The task is to find the pressure at which Pb5Te4S (I4/mmm) has a density of 7.809 g/cm³. A result within 0.020 g/cm³ counts. We use PBE in CP2K. We can only run the calculation at a fixed set of settings. These are 0, 0.5, 1, 1.5 and 2 GPa.

First try: 0 GPa. This gives 7.666 g/cm³. So far the value is too low. Since pressure raises the density, the search moves to 1 GPa. That run gives 7.847 g/cm³. We have the target trapped between 0 GPa and 1 GPa. The next run goes in the middle ground, at 0.5 GPa. It returns 7.758 g/cm³. Here we must stop. The results for 0.5 GPa and 1 GPa bracket the target of 7.809 g/cm³. Yet both miss the tolerance, and there is no setting between them. We report 1 GPa as the closest, with 7.847 g/cm³. Linear interpolation puts the target near 0.79 GPa.

The runs above are summarised below. Read the table from top to bottom to follow the order of work.

| pressure (GPa) | density (g/cm³) |
|---|---|
| 0 | 7.666 |
| 1 | 7.847 |
| 0.5 | 7.758 |